Among 11 point defects in crystals that contain arsenic, one with a change in volume per atom of 2.41 %, within 0.10 %, is sought. The change in volume per atom is calculated for one candidate at a time at the PBE level with VASP 6.6.1.

The following table lists the candidates together with their distance to the site's neighbours, taken from earlier calculations.

| candidate | crystal structure | defect | mean distance to neighbours (Å) |
|---|---|---|---|
| CuAsS | Pnma | Co-doped, cell of 24 atoms | 2.25 |
| MoSiAs | P4/nmm | Ge-doped, cell of 24 atoms | 2.58 |
| AlTlAsP | P3m1 | 12.5% Sn | 2.75 |
| Al4GaSb2As3 | R3m | Be-doped, cell of 30 atoms | 2.40 |
| GaIn2As2P | P3m1 | Mg-doped, cell of 24 atoms | 2.57 |
| Al2In3Sb4As | Cm | Cd-doped, cell of 30 atoms | 2.79 |
| AlGa3As2P2 | Pm | 16.7% Si, +1.6% biaxial strain in the (001) plane | 2.35 |
| Hf3As2S3 | P-62m | Si-doped, cell of 24 atoms | 2.85 |
| AlGa5Sb5As | Cm | 10% Sn | 2.83 |
| Ga2AsP | Cm | 12.5% S | 2.49 |
| GaIn2As3 | P3m1 | Si-doped, cell of 36 atoms | 2.46 |

Among point defects in crystals that contain arsenic, a larger change in volume per atom has mostly been found together with a larger distance to the site's neighbours in earlier work. The selection is guided accordingly.

For AlTlAsP with 12.5% Sn, chosen as the starting candidate, the change in volume per atom is found to be 1.12 %. The result lies below the target, and the next candidate is therefore AlGa5Sb5As with 10% Sn, whose distance to the site's neighbours is larger at 2.83 Å. A value of 2.42 % is obtained. The target of 2.41 % is thus met by this crystal, and no further candidates were examined.